**Controlling the lattice parameter a of CaTe (rock salt) through the pressure**

To determine the pressure at which CaTe (rock salt) attains a lattice parameter a of 6.14 Å, within 0.02 Å, a series of PET-MAD-S 1.6 calculations was carried out in UPET. Calculations are available only at 0, 2, 4, 6 and 8 GPa, so the search is confined to these settings.

Starting at 0 GPa, the calculation gives 6.39 Å. It is known that pressure usually shortens the lattice parameters. As the result so far was too high, the search continued with 4 GPa, yielding 6.20 Å. The straight line connecting the two latest results crosses the target at about 5.3 GPa, and the nearest available choice, 6 GPa, gives 6.13 Å. This is close enough to the target of 6.14 Å, and the search ended after three runs.

A summary of every run described above, listed in chronological order, is provided in the table below.

```
pressure (GPa)  a (Å)
0                6.39
4                6.20
6                6.13
```